Find the strain along [110] under uniaxial stress for which the volume per atom of GaCo (CsCl type) equals 11.906 Å³, within 0.004 Å³. The calculations use PBE and run in VASP 6.6.1. Only the following settings can be computed: -3.6, -2.4, -1.2 and 0 %.

The first setting is 0 %. The value there is 11.963 Å³. We have a value that is too high. It is known that stretching a crystal usually gives it more volume. This points to -2.4 % as the next setting. That run gives 11.907 Å³. That is within the tolerance, and no further run is needed.